This section determines the share of Re replaced by Os for which Re (hcp) has a density of states near the Fermi level of 0.805 states/eV per atom, with a tolerance of 0.010 states/eV per atom. The calculations were done with VASP at the r2SCAN level. Only the settings 0, 12.5, 50 and 87.5 % can be run.

Run 1 at 87.5 % gives 0.545 states/eV per atom. Starting from an end setting gave a result that is too low. The search therefore proceeds in the one direction left open, to 50 %, where the result is 0.638 states/eV per atom. The last step went in the right direction but not far enough, so the next run is at 0 %. It gives 0.811 states/eV per atom. The deviation from the target is within the tolerance, which ends the search. By interpolation between the calculated points, exactly 0.805 states/eV per atom corresponds to roughly 1.7 %.